The question is which of 15 films that contain phosphorus reaches an ionisation energy of 5.62 eV to within 0.05 eV. Candidates are calculated one after another with HSE06 in VASP. The crystal structures had been relaxed beforehand with PBE.

Values of band gap from earlier calculations are given for all candidates in the table below.

| candidate | crystal structure | film | band gap (eV) |
|---|---|---|---|
| MgSiP2(010) | Pna2_1 | 12.1 Å | 2.430 |
| Al2InAs2P(100) | Imm2 | 6.1 Å | 1.049 |
| In4BiSbP2(11-20) | – | 9 Å, Bi at the surface | 1.359 |
| In2B2SbP3(11-20) | – | 7 Å, Sb at the surface | 0.966 |
| ZnGeP2(110) | I-42d | 7.8 Å | 1.381 |
| AlInAsP(11-20) | R3m | 4.1 Å | 2.656 |
| AlGaPN(11-20) | P3m1 | 8.9 Å | 1.422 |
| AlP(10-10) | wurtzite | 10.1 Å | 2.572 |
| AlPO4(001) | P2_1 | 4.5 Å | 7.311 |
| Al5As3P2(11-20) | R3m | 8.0 Å | 1.926 |
| K3P(0001) | P6_3/mmc | 15.2 Å | 0.729 |
| GaInP2(11-20) | P3m1 | 4.0 Å | 2.671 |
| Al4SbAsP2(010) | Cm | 8.1 Å | 1.791 |
| LiP5(100) | Pna2_1 | 10.5 Å | 1.284 |
| AlIn2P3(11-20) | P3m1 | 4.1 Å | 2.714 |

For films that contain phosphorus, previous results show that the ionisation energy is mostly higher where the band gap is larger. The next candidate is chosen with this in mind.

Candidate 1: AlIn2P3(11-20). Result: 6.07 eV. The result exceeds the target. The next candidate therefore has a smaller band gap: Al5As3P2(11-20) (1.926 eV), which gives 5.97 eV. Too high. Moving to a smaller band gap, the search takes AlGaPN(11-20), whose band gap is 1.422 eV, and obtains 5.63 eV. This crystal meets the target of 5.62 eV, which concludes the search after three runs.